The thickness of a film with (11-20) faces at which MgZnSe2 (R3m) reaches a given ionisation energy

At which thickness of a film with (11-20) faces does the ionisation energy of MgZnSe2 (R3m) reach 6.17 eV, within 0.01 eV? Calculations with r2SCAN in the unnamed plane-wave code answer this. The choice of setting is limited to 4.1, 8.3, 12.4 and 16.6 Å.

The first run is at 4.1 Å. It gives 6.39 eV. Run one used an end setting and came out too high. That leaves settings on one side only. Next is 12.4 Å, which gives 6.19 eV. Right direction, not far enough. We continue to 16.6 Å and get 6.17 eV. The value lies within the tolerance, so we stop.